# Which biaxial strain in the (0001) plane gives SiC (P6_3mc) the wanted maximum zone-centre phonon frequency without LO shift

For SiC (P6_3mc), we look for the biaxial strain in the (0001) plane at which the maximum zone-centre phonon frequency without LO shift equals 980.87 cm⁻¹ to within 0.70 cm⁻¹. Each run uses Tersoff in LAMMPS. Calculations can be done at 0, +0.5, +1 and +1.5 % only, which sets the resolution of the answer.

Starting from 0 %, the calculation returns 989.63 cm⁻¹.

Run one was made at the edge of the available settings. Its value was too high, which leaves settings on one side only. Setting +0.5 % comes next and gives 985.39 cm⁻¹.

From the last two runs, a linear estimate gives +1.03 %. At +1 %, the closest available setting, the result is 981.00 cm⁻¹.

This is within the tolerance, so the search stops here.